The question here is at which strain along [11-20] under uniaxial stress the transverse strain of Si2GeSn (P3m1) reaches 0.6 %, to within 0.1 %. We answer it with PET-OMat-S calculations in UPET. Any answer must be taken from the settings that can actually be run, which are -3, -1.5, +1.5 and +3 %.

A first calculation at +1.5 % yields −0.4 %. As a crystal that is stretched in one direction usually shrinks across it, and the result so far is too low, −3 % is tried next. It yields 0.6 %. That is within the tolerance, and the search is complete.